At which thickness of a film with (001) faces does the electron affinity of ZnO (rock salt) reach 4.07 eV, within 0.01 eV? I answered this with HSE06@PBE calculations in GPAW. All structures come from an earlier relaxation with PBEsol. Runs are possible at 4.3, 8.5, 12.8 and 17.1 Å and at no other settings.

At 17.1 Å the result is 3.96 eV. Since the starting setting was already an extreme one and the result was too low, I could only move in one direction. The next run, with 12.8 Å, gives 3.99 eV. Right direction, not far enough yet. Next is 4.3 Å, giving 4.07 eV. The target of 4.07 eV is met within the tolerance, and the search stops.

I have put every run from the steps above into the following table, in the order they were made.

| thickness (Å) | electron affinity (eV) |
|---|---|
| 17.1 | 3.96 |
| 12.8 | 3.99 |
| 4.3 | 4.07 |